This search concerns NaCl (rock salt): which pressure gives a change in volume per atom of -10.4 %, within 0.6 %? Each run is a PBEsol calculation in VASP. We can only run the calculations at 2, 4, 6 and 8 GPa.

First setting: 2 GPa. Result: -6.3 %. The value from the first run, made at the extreme setting, is too high. With only one direction left, we take 6 GPa next. The result is -14.5 %. A linear estimate based on the last two runs gives 4.0 GPa. Next is 4 GPa, the closest available setting, with a result of -10.8 %. This meets the target of -10.4 % within the tolerance. The search is complete.

Here is every run from the steps above, listed in the order we made them.

<table>
<tr><th>pressure (GPa)</th><th>change in volume (%)</th></tr>
<tr><td>2</td><td>-6.3</td></tr>
<tr><td>6</td><td>-14.5</td></tr>
<tr><td>4</td><td>-10.8</td></tr>
</table>